We want the share of P replaced by Sb at which GaP (zinc blende) has a Debye temperature of 359 K, to within 9 K, and we find it with PET-MAD-S 1.6 calculations in UPET. Only 0, 25, 50, 75 and 100 % are available as settings for the runs.

The first run, at 75 %, gives 274 K. The value is below the target, and it is not yet clear which way the setting should change. At 50 % the result is 313 K.

The linear estimate from the last two runs is about 21 %. The nearest setting to that is 25 %, and the run there gives 360 K. That is close enough, and the search ends.